## Selecting one of the crystals that contain barium by its band gap

Among 11 crystals that contain barium, we seek one whose band gap is 2.19 eV, to within 0.10 eV. Each candidate is calculated in turn with PBEsol, using FLEUR. The crystal structures used here had previously been relaxed with r2SCAN. The table below gives the mean atomic mass of every candidate, which is known beforehand.

\begin{tabular}{lrr}
\hline
candidate & structure & mean atomic mass (u) \\
\hline
BaCaTi2O6 & P4/mmm & 37 \\
Ba2ScTaO6 & Fm-3m & 60 \\
Ba2TiPbO6 & P4/mmm & 63 \\
Ba2NCl & R-3m & 81 \\
BaTaO3 & cubic perovskite & 73 \\
Ba2ZrO4 & I4/mmm & 61 \\
BaSr5O6 & P-62m & 56 \\
BaSrO2 & P4/mmm & 64 \\
BaSrTiSnO6 & F-43m & 49 \\
BaZrO3 & I4/mcm & 55 \\
BaZnSi & P6\_3/mmc & 77 \\
\hline
\end{tabular}

For crystals that contain barium, earlier results indicate that the band gap is mostly smaller where the mean atomic mass is higher. The choice of candidate is guided accordingly.

We begin with BaZnSi, for which the calculation gives 0.00 eV.

This is too low, so a crystal with a lower mean atomic mass is taken next: BaZrO3, with a mean atomic mass of 55 u. It gives 3.14 eV.

As the result is too high, we proceed to BaSrO2, whose mean atomic mass of 64 u is higher. The calculation gives 2.13 eV.

This crystal is therefore the one sought, and the search ends here.